Target: an effective hole mass of 0.88 mₑ ± 0.01 mₑ for MoSeS (P-6m2). Parameter varied: biaxial strain in the (0001) plane. Method: PBE+D3(BJ), VASP. Only the settings -0.75, 0, +0.75 and +1.5 % are available for the calculations.

The first run is made at -0.75 % and gives 0.94 mₑ. The first run used an end setting of the range and its result was too high, so only settings on one side remain. The next is 0 %, which gives 0.88 mₑ. This is within the tolerance, and the search ends.